We are looking among 10 films that contain phosphorus for one with a minimum direct gap of 1.712 eV, give or take 0.070 eV. Each candidate is calculated separately with r2SCAN in the unnamed plane-wave code. Here is the mean nearest-neighbour distance of each candidate, as found in earlier calculations.

| candidate | crystal structure | film | mean nearest-neighbour distance (Å) |
|---|---|---|---|
| Ca2PN3(001) | Cmce | 16.8 Å | 1.8860 |
| Al2In2P3N(11-20) | P3m1 | 7.7 Å | 2.2491 |
| Ba3P4(010) | Fdd2 | 9.2 Å | 2.6449 |
| CdSiP2(110) | I-42d | 6.0 Å | 2.2806 |
| AlGa2In3P6(100) | C2 | 18.0 Å | 2.4077 |
| Al2Ga2AsP3(010) | Cm | 3.9 Å | 2.2981 |
| Zn7Al7P5S7N2(11-20) | – | 13 Å, N at the surface | 2.1821 |
| GaInAsP(010) | Cm | 6.2 Å | 2.4317 |
| Al6SbAs3P2(010) | Cm | 18.2 Å | 2.4072 |
| Cd2PCl(11-20) | R3m | 6.5 Å | 2.4651 |

Among films that contain phosphorus, a larger mean nearest-neighbour distance has mostly gone with a smaller minimum direct gap in earlier results. That guides which candidate we try.

The first calculation, for Ba3P4(010), gives a minimum direct gap of 0.807 eV.

Since that is too low, we choose Al6SbAs3P2(010), with a smaller mean nearest-neighbour distance of 2.4072 Å, and obtain 1.765 eV.

This is the crystal we were after, found after two runs.